### Searching crystals that contain oxygen for a target band gap

Among 11 crystals that contain oxygen, one with a band gap of 1.972 eV is sought, within 0.100 eV. The candidates are calculated one by one with PBEsol+D3(BJ) in Quantum ESPRESSO. Before these calculations, all structures had been relaxed with PBEsol.

Each candidate has a known mean atomic mass. These values are listed here.

\begin{tabular}{lrr}
\hline
candidate & structure & mean atomic mass (u) \\
\hline
Si2GeO6 & C222 & 24.98 \\
CaMgC2O6 & R-3 & 18.44 \\
La2Se2O & P2\_1/c & 90.35 \\
SiO2 & C222\_1 & 20.03 \\
MgCdSn2O6 & R3 & 47.01 \\
MgGa4CdO8 & F-43m & 38.83 \\
La8SeS7O4 & P1 & 73.93 \\
Ga2O3 & R-3c & 37.49 \\
ZnCdSn2O6 & R3 & 51.12 \\
SiO2 & rutile & 20.03 \\
Mg3ZnSiGeO8 & P3m1 & 26.21 \\
\hline
\end{tabular}

The choice of candidate relies on earlier results for crystals that contain oxygen. In those results, the band gap is mostly smaller where the mean atomic mass is higher.

First, SiO2 (C222_1) is calculated. It gives 5.620 eV. The result is above the target. The next candidate should have a higher mean atomic mass. That is La8SeS7O4, at 73.93 u, which gives 2.119 eV. The value is too high. The next crystal, La2Se2O, has a higher mean atomic mass of 90.35 u. The result is 2.026 eV. This crystal meets the target. No further candidates were checked.